Calculations with PBEsol+D3(BJ) in SIESTA were used to determine the biaxial strain in the (110) plane for which Al2BAs3 (I-4m2) reaches a band gap of 0.788 eV, within 0.009 eV. Calculations are available only at -1.5, -1, -0.5 and 0 %, so the answer is limited to these settings.

At 0 %, the starting point, the result is 0.807 eV. With the first run at an extreme setting giving too high a value, there was only one way to go, and -1 % was run next, giving 0.713 eV.

Since the results at -1 % and 0 % bracket the target, the next run was at -0.5 %, in between. It gives 0.760 eV. None of the available settings gives a result within the tolerance of the target. The target, 0.788 eV, sits between the results at the adjacent settings -0.5 % and 0 %. The closer one is 0 %, at 0.807 eV, and linear interpolation places the target at roughly -0.20 %.